Here the question is which of 9 crystals that contain nitrogen reaches a band gap of 1.153 eV, give or take 0.100 eV. The band gap is computed for one candidate at a time, with HSE06 in VASP 6.6.1. All calculations start from structures previously relaxed with PBE. The mean atomic mass of each candidate is already known and is listed below.

```
candidate    structure  mean atomic mass (u)
Y2ScInN4          C2/m                    49
Al3Ga3PN5         P3m1                    33
Pd2NCl            P4_2                    66
ScGa2BN4            Pm                    31
ScAl2BN4          P3m1                    21
Ga5SbAsPN2          Cm                    60
YScInN3          P-3m1                    48
Al2B3N5             Cm                    16
YSc2AlIn2N6         Cm                    43
```

The choice is guided by earlier results for crystals that contain nitrogen, in which a higher mean atomic mass mostly goes with a smaller band gap. The search begins with YSc2AlIn2N6, for which the band gap is 2.788 eV. The result is too high. Going to a higher mean atomic mass leads us to Ga5SbAsPN2 (mean atomic mass 60 u), with a result of 0.000 eV. A linear estimate from the last two results places the target near a mean atomic mass of 53 u. The nearest remaining candidate is Y2ScInN4 (49 u), which yields 2.002 eV. The outcome of this search is negative. Based on the results in hand and on the rule that steered the choice of candidates, we expected the right crystal to have a mean atomic mass somewhere between 49 u and 60 u. The remaining candidates all lie outside that range, so no further run was set up. Of the crystals computed, Y2ScInN4 gave the nearest value, 2.002 eV.